Adjusting biaxial strain in the (0001) plane to reach a target volume per atom for WTeO6 (R-3)

This search looks for the biaxial strain in the (0001) plane at which the volume per atom of WTeO6 (R-3) equals 13.11 Å³ within 0.03 Å³. Each run is a PBE calculation in CP2K 2026.2. In this workflow I am limited to the settings 0, +1, +2 and +3 %.

My first run is at 0 % and gives 12.90 Å³. The value so far is too low. Since stretching a crystal usually gives it more volume, I moved to +1 %, which gave 13.10 Å³. The search is complete after two runs, as the result falls within the tolerance.